A sequence of runs with PET-OMat-S in UPET is carried out to identify the thickness of a film with (110) faces at which the surface energy of GaIr (CsCl type) equals 1.401 J/m² within 0.020 J/m². The settings considered here are restricted to 4.3, 6.5, 8.7 and 10.8 Å.

A first calculation at 6.5 Å gives 1.190 J/m². This value is too low, and a single run does not show in which direction to proceed, so a second run is made at 8.7 Å. It gives 1.112 J/m². The last step went in the wrong direction, so 4.3 Å, on the other side, is tried next. It gives 1.409 J/m². With this value, the target of 1.401 J/m² is met within the tolerance, so the search was ended after three runs.